### Finding the share of La replaced by Y that gives LaN (rock salt) a target mean nearest-neighbour distance

You vary the share of La replaced by Y for LaN (rock salt) until its mean nearest-neighbour distance comes to 2.4851 Å within 0.0100 Å. The calculations run in Quantum ESPRESSO 7.5 with PBEsol. For this task, you pick your runs from 0, 25, 50, 75 and 100 % and from nothing else.

You start at 0 % and obtain 2.6237 Å. The first value is too high, and the setting behind it already lies at the edge of the range. The remaining candidates all lie on one side, and 50 % comes next. It yields 2.5329 Å. Drawing a straight line through the last two results puts the target near 76 %. The run at 75 %, the nearest setting, gives 2.4835 Å. With this result the search is complete.